We have 10 crystals of space group Cm that contain carbon. We want one whose bulk modulus is 52.1 GPa, give or take 7.0 GPa. The bulk modulus comes from PET-MAD-S 1.6 calculations in UPET, one crystal after another. Earlier calculations give the formation energy of each candidate:

| candidate | formation energy (eV/atom) |
|---|---|
| TaWCN | −0.64 |
| Si3PbC4 | 0.33 |
| Si5PbC6 | 0.09 |
| Si4Ge5Sn2C | 0.24 |
| Si5Ge3PbC3 | 0.37 |
| Ge2Pb3C | 0.72 |
| ZrHf5CN5 | −1.83 |
| Hf2Nb3CN4 | −1.40 |
| TaNbCN | −0.92 |
| Zr2Ta4WC7 | −0.72 |

We use a trend from earlier results. In crystals of space group Cm that contain carbon, the bulk modulus is mostly lower when the formation energy is higher.

1. We start with Hf2Nb3CN4. The result is 240.8 GPa.
2. This is too high. So the next crystal should have a higher formation energy. We take Si5Ge3PbC3, with formation energy 0.37 eV/atom. It gives 102.9 GPa.
3. Since the result is too high, we choose a crystal with a higher formation energy. This is Ge2Pb3C, at 0.72 eV/atom. Its result is 51.8 GPa.

This crystal meets the target of 52.1 GPa. The search ends after three runs.